Which of these 15 crystals of space group R-3c has a band gap of 5.5 eV, within 0.1 eV? We calculate the band gap one candidate at a time, using HSE06 in VASP 6.6.1. Earlier runs already give the formation energy for all candidates. See the table.

| candidate | formation energy (eV/atom) |
|---|---|
| ScAlO3 | -3.372 |
| SrZrO3 | -3.463 |
| TaAgO3 | -2.122 |
| Al2O3 | -3.197 |
| LaGaO3 | -2.848 |
| SrHfO3 | -3.551 |
| SrSnO3 | -2.313 |
| LaAlS3 | -1.718 |
| Ga2O3 | -1.963 |
| LaScO3 | -3.713 |
| In2S3 | -0.625 |
| AlBiO3 | -2.100 |
| TlPbBr3 | -1.015 |
| SrTiO3 | -3.322 |
| Mg3N2 | -0.770 |

The choice follows a trend seen in earlier results. For crystals of space group R-3c, those with a higher formation energy mostly have a smaller band gap. Run 1 is AlBiO3. The band gap comes out at 3.6 eV. The result is below target. We move to a lower formation energy and pick Al2O3 (-3.197 eV/atom). Result: 8.2 eV. A straight line through the last two results puts the target at a formation energy of about -2.553 eV/atom. Of those left, SrSnO3 comes nearest (-2.313 eV/atom). It gives 3.6 eV. By a straight line through the last two results, the target lies near -2.678 eV/atom in formation energy. LaGaO3 is closest at -2.848 eV/atom. It gives 5.5 eV. That matches the target of 5.5 eV. This is the crystal sought.